## Screening crystals of space group P3m1 by mean nearest-neighbour distance

This part records a search among 16 crystals of space group P3m1 for a mean nearest-neighbour distance of 2.560 Å, within 0.030 Å. Each candidate was calculated on its own with MACE-MPA-0+D3(BJ) in MACE 0.3.16.

The table below gives the known mean atomic mass of every candidate.

```json
[
  {"candidate": "Zn3Be2HgS6", "mean atomic mass (u)": 50.6},
  {"candidate": "YInO3", "mean atomic mass (u)": 50.3},
  {"candidate": "HfSi3O8", "mean atomic mass (u)": 32.6},
  {"candidate": "Al2SeS", "mean atomic mass (u)": 41.2},
  {"candidate": "MgZnCdTe3", "mean atomic mass (u)": 97.5},
  {"candidate": "GaInSb2", "mean atomic mass (u)": 107.0},
  {"candidate": "YAl2N3", "mean atomic mass (u)": 30.8},
  {"candidate": "In2PN", "mean atomic mass (u)": 68.7},
  {"candidate": "MgHg2PbS4", "mean atomic mass (u)": 95.1},
  {"candidate": "PtSeS", "mean atomic mass (u)": 102.0},
  {"candidate": "Mo2TeSeS2", "mean atomic mass (u)": 77.1},
  {"candidate": "ZrSnSeS3", "mean atomic mass (u)": 64.2},
  {"candidate": "BeCd3O4", "mean atomic mass (u)": 51.3},
  {"candidate": "AlGa2AsP2", "mean atomic mass (u)": 50.5},
  {"candidate": "LuGaO3", "mean atomic mass (u)": 58.5},
  {"candidate": "TiSnS4", "mean atomic mass (u)": 49.1}
]
```

In my earlier results for crystals of space group P3m1, those with a higher mean atomic mass mostly also have a larger mean nearest-neighbour distance. I used this to guide the choice, but only within crystals of space group P3m1.

First I calculated GaInSb2 and got 2.699 Å. That is too high, so I moved to a crystal with a lower mean atomic mass: MgHg2PbS4, at 95.1 u. It gave 2.555 Å. That matches the target of 2.560 Å within the tolerance, which makes this crystal the one sought. The search took two runs.